### Locating a target maximum zone-centre phonon frequency without LO shift among crystals that contain palladium

Calculations with LDA in SIESTA, made for one candidate at a time, are to find which of 14 crystals that contain palladium has a maximum zone-centre phonon frequency without LO shift of 182.8 cm⁻¹, within 20.0 cm⁻¹. Earlier calculations give the mean nearest-neighbour distance of each candidate, as listed below.

| candidate | mean nearest-neighbour distance (Å) |
|---|---|
| PdO (P4_2/mmc) | 2.01 |
| InAu2Pd (P4/mmm) | 2.87 |
| InAuPd2 (P4/mmm) | 2.80 |
| CuAuPd4Sn2 (Pmmm) | 2.76 |
| TaPd (CsCl type) | 2.74 |
| CoPdO2 (R-3m) | 1.89 |
| PdP2 (C2/c) | 2.25 |
| TiPdGe (half-Heusler) | 2.53 |
| PdF2 (rutile) | 2.05 |
| NiCuPdSn (Pmmm) | 2.63 |
| MgPd (CsCl type) | 2.69 |
| TiPd (Pmma) | 2.68 |
| CoPdMo2Si2 (R-3m) | 2.40 |
| Ag2PdH4 (I4/mmm) | 1.84 |

For crystals that contain palladium, previous results indicate that the maximum zone-centre phonon frequency without LO shift is mostly lower where the mean nearest-neighbour distance is larger. The search uses this to select candidates.

The calculation for the first candidate, CoPdMo2Si2, yields 325.9 cm⁻¹. This is too high, so a crystal with a larger mean nearest-neighbour distance comes next: TiPdGe, with a mean nearest-neighbour distance of 2.53 Å. It gives 260.4 cm⁻¹. The last two results, joined by a straight line, point to a mean nearest-neighbour distance of about 2.68 Å. The next candidate is TiPd, whose mean nearest-neighbour distance of 2.68 Å comes closest, and it gives 261.3 cm⁻¹. With TiPd, the value moved away from the target instead of toward it. Evidently the mean nearest-neighbour distance is not the only factor, and the search goes on. To bring the value down, a crystal with a larger mean nearest-neighbour distance is needed. CuAuPd4Sn2, with 2.76 Å, gives 205.2 cm⁻¹. A linear estimate from the last two results places the target near a mean nearest-neighbour distance of 2.79 Å. The closest remaining candidate is InAuPd2, at 2.80 Å, which yields 201.2 cm⁻¹. With this result the search is complete after five runs, and this crystal is the one sought.